Target: mean nearest-neighbour distance of AlMo3 (Pm-3n) equal to 2.5223 Å, tolerance 0.0020 Å. Variable: pressure. Method: PBEsol. Program: the unnamed code. Runs are available only at the following settings: 0, 3, 6 and 12 GPa.

The first run is made at 0 GPa and gives 2.5328 Å. The current result is too high. It is known that pressure usually brings the atoms closer together. Accordingly, 3 GPa is chosen next. Result: 2.5225 Å. This is within the tolerance, and the search ends.